At which share of S replaced by Se does the volume per atom of GaAg2BS4 (I-4) reach 19.8 Å³, within 0.2 Å³? We answer this with PET-OMAD-S calculations in UPET 0.3.1. The available settings are 0, 25, 50, 75 and 100 %. No other settings can be run.

At 25 %, the first run gives 18.9 Å³. Too low. A second run at 50 % is needed to see the trend. It gives 19.7 Å³. This value is within the tolerance of the target. The search took two runs in total.